This search finds the pressure that gives ZnSn3O4 (P4mm) an effective electron mass of 0.48 mₑ, within 0.01 mₑ. Each run is an LDA calculation in Quantum ESPRESSO. Before these calculations, all structures had been relaxed with r2SCAN+rVV10. Only the settings 0, 1.5, 3 and 4.5 GPa can be computed.

A first calculation at 0 GPa returns 0.55 mₑ. Starting from an end of the range gave a value that was too high. All remaining settings lie on one side, and 1.5 GPa is next. The result is 0.50 mₑ.

The direction was right, the step too small. At 3 GPa, further along, the value is 0.48 mₑ. This is within the tolerance, so the search ends.

For reference, the full set of runs follows in chronological order.

```
pressure (GPa),electron mass (mₑ)
0,0.55
1.5,0.50
3,0.48
```